**Finding the biaxial strain in the (0001) plane at which MgHgS2 (R3m) reaches a target mean nearest-neighbour distance**

Here the biaxial strain in the (0001) plane is varied until the calculated mean nearest-neighbour distance of MgHgS2 (R3m) lies within 0.001 Å of 2.466 Å. All runs use PBEsol in VASP. No runs can be made between the listed settings, which are -3.6, -2.4, -1.2 and 0 %.

The first run, at 0 %, gives 2.474 Å.

It is known that stretching a crystal usually moves its atoms apart. With the value so far too high, the workflow continues on the side this indicates and calculates −1.2 %, which yields 2.466 Å. The value is close enough to the target, and the workflow ends the search at this point.